For Si6SnC (P-42m), the task is to find the strain along [001] under uniaxial stress at which the volume per atom equals 19.356 Å³ to within 0.010 Å³. The runs below are RPBE calculations done in VASP 6.6.1. Calculations are available at 0, +0.75, +1.5 and +2.25 % and at no other settings.

As a starting point, we take 0 %. The result is 19.331 Å³.

We know that stretching a crystal usually gives it more volume. With the current value too low, this points to +1.5 % as the next setting, which gives 19.462 Å³.

Between 0 % and +1.5 %, the value passes the target. So the next run is at +0.75 %, and it yields 19.395 Å³.

No available setting meets the tolerance. The neighbouring settings 0 % and +0.75 % give results on either side of 19.356 Å³, and of these 0 % comes closest with 19.331 Å³. Interpolating linearly between them, the target would be reached at about +0.29 %.